Among 11 crystals that contain tin, we look for an effective electron mass of 0.13 mₑ, allowing 0.01 mₑ. Candidates are calculated one after another with PBEsol in VASP.

From earlier calculations, the candidates have the following values of band gap.

```
candidate	structure	band gap (eV)
Si3SnO8	Imm2	3.29
BaGe3SnO9	P-6c2	2.93
Sr2ZrSnO6	Fm-3m	4.13
CsLaSn2O6	P4/mmm	1.04
MgGaInSnN4	Pm	0.51
SiGe2SnO8	Imm2	1.76
Ba3Zr2SnO9	P4/mmm	2.72
Cs2SnPbCl6	P4/m	1.32
K2SnPbIBr5	Pmmm	0.57
HfGeSn2O8	P2/m	1.49
Sn2OF2	P4_2/nmc	1.94
```

For crystals that contain tin, earlier results suggest that the effective electron mass is mostly larger where the band gap is larger, and the search follows this trend.

CsLaSn2O6 comes first, and its effective electron mass is 0.18 mₑ. The value is above the target. The next candidate should have a smaller band gap. K2SnPbIBr5 has 0.57 eV, and it gives 0.13 mₑ. That matches the target of 0.13 mₑ, so this is the crystal sought.